# Progress on adjusting share of Li replaced by Na to bring the band gap of LiF (rock salt) to a target value

At which share of Li replaced by Na does LiF (rock salt) reach a band gap of 6.137 eV, within 0.100 eV? We settle this with LDA calculations done in VASP. The crystal structures were relaxed beforehand with PBE, a different method from the one used for these values. Only the settings 0, 25, 75 and 100 % are available for runs.

The first run, at 25 %, gives 7.341 eV. Too high, and with one run we do not know in which direction to change the setting. The second run, at 75 %, gives 6.107 eV. This result is inside the tolerance, so the search is complete. Interpolated between the calculated points, the value 6.137 eV is reached at roughly 73.8 %.